Here the goal is a lattice parameter a of 6.382 Å for BeTe (zinc blende), within 0.040 Å, and the setting to vary is share of Be replaced by Mg. All runs use LDA in VASP 6.6.1. As for the grid, it covers 0, 25, 75 and 100 % and nothing in between, since no other settings could be run.

I began at 0 % and got 5.570 Å. With the first run at the end of the range already too low, the search could only move one way. Running 75 % gave 6.179 Å.

Drawing a straight line through the last two points puts the target near 100 %. At 100 %, the closest setting available, the result is 6.382 Å. That matches 6.382 Å within tolerance, so the search is done.

All runs in one place, in the order they were done:

| share replaced (%) | a (Å) |
|---|---|
| 0 | 5.570 |
| 75 | 6.179 |
| 100 | 6.382 |